To find the pressure giving AgCl (rock salt) a density of 6.04 g/cm³ (tolerance 0.03 g/cm³), a series of PBEsol calculations was run in VASP 6.6.1. Only the settings 0, 1.5, 3 and 6 GPa can be run.

The search starts at 0 GPa, with a result of 5.90 g/cm³. So far the value is too low. It is known that pressure raises the density. The next setting is therefore 1.5 GPa, which gives 6.04 g/cm³. This is within the tolerance, and the search ends.